Target: density of states near the Fermi level = 0.97 states/eV per atom ± 0.04 states/eV per atom. Candidates: 12 crystals of the WC type. Method: PBE in CP2K 2026.2, one candidate per run. The geometries were taken from a prior relaxation with PBEsol.

The mean atomic mass of each candidate is already known and is listed below.

```
candidate	mean atomic mass (u)
AuPd	152
VMn	53
CoPd	83
TaC	96
RuMo	99
TiRu	74
TiAl	37
TiV	49
RhMo	99
TaN	97
ZnCo	62
LiRh	55
```

Among crystals of the WC type, a higher mean atomic mass has in earlier results mostly gone with a lower density of states near the Fermi level. The choice of candidates follows this rule.

Calculation begins with TaC, which gives 0.80 states/eV per atom. The value is below the target, which calls for a lower mean atomic mass. CoPd, at 83 u, gives 0.98 states/eV per atom. This is the crystal sought. The search is complete after two runs.